Tuning the lattice parameter b of Cd5SeS4 (Imm2) by share of Cd replaced by Zn

Cd5SeS4 (Imm2), lattice parameter b. Want 19.727 Å, within 0.070 Å. Will scan share of Cd replaced by Zn. Stillinger-Weber calculations in LAMMPS. We can compute at 0, 20, 60, 80 and 100 % and at no other settings.

First calculation at 100 % gives 19.333 Å. The first run used the setting at one end of the range. Its value was too low. Only settings on one side are left, so 60 % is next. It gives 19.983 Å. A line through the last two points hits the target near 76 %. Closest option is 80 %. Got 19.689 Å. This meets the target of 19.727 Å. Done after three runs.